The task is to find the share of Se replaced by S that brings the mean nearest-neighbour distance of Rb2Se (antifluorite) to 3.3386 Å within 0.0040 Å. To this end, calculations were performed with PET-MAD-S 1.6+D3(BJ) in UPET. Only the settings 0, 25, 50, 75 and 100 % are open to calculation in the present work.

The initial run was made at 100 % and produced 3.3318 Å. The starting setting was the most extreme one available. Its value fell short of the target. Settings on the far side do not exist, so the search moved the other way. With 50 %, the value is 3.3685 Å.

The target is bracketed by the runs at 50 % and 100 %. An intermediate setting, 75 %, gives 3.3502 Å. Although the target of 3.3386 Å lies between the results of the neighbouring settings 75 % and 100 %, neither result is within the tolerance, and the search concludes here. The closest is 100 %, with 3.3318 Å. A linear estimate between the two results puts the target near 91 %.